Looking through crystals of space group I-42d for the right minimum optical phonon frequency

Here is the search for a minimum optical phonon frequency of 156.10 cm⁻¹, within 4.00 cm⁻¹, among 14 crystals of space group I-42d. Each candidate was calculated in turn with PET-OMat-S in UPET. I have listed the mean nearest-neighbour distance for every candidate below, as known from earlier calculations.

```
candidate,mean nearest-neighbour distance (Å)
LiAlS2,2.318
NaGaSe2,2.561
Sc2GeTe,2.700
ZnSiAs2,2.415
AlCuSe2,2.430
MgHgS2,2.499
LiGaS2,2.340
AgGaS2,2.378
LiInS2,2.465
InBN2,1.764
Ga2SiS,2.417
KMnO2,2.141
CuPbP2,2.375
In2GeTe,2.741
```

Among crystals of space group I-42d, a larger mean nearest-neighbour distance has mostly gone with a lower minimum optical phonon frequency in earlier results. That steered which candidate I picked next.

Starting with KMnO2, I got a minimum optical phonon frequency of 106.73 cm⁻¹.

That is too low, so the next candidate needed a smaller mean nearest-neighbour distance: InBN2, with 1.764 Å. It gave 157.16 cm⁻¹.

That puts it within the tolerance, so I stopped the search with this crystal.